For SnS2 (Fd-3m), we look for the share of S replaced by Se that gives a lattice parameter a of 11.02 Å within 0.03 Å, using MACE-MPA-0 calculations in MACE. Runs are possible only at 0, 25, 62.5, 87.5 and 100 %, and the search therefore stays within this set.

We begin with a run at 25 %. It gives 10.60 Å. This is too low, and one run does not show which way to go, so we make a second run at 62.5 %. It gives 10.82 Å.

From a linear estimate through the last two points, the target lies at about 97 %. At the nearest setting, 100 %, we find 11.03 Å. The result meets the target of 11.02 Å within the tolerance, so the search stops here.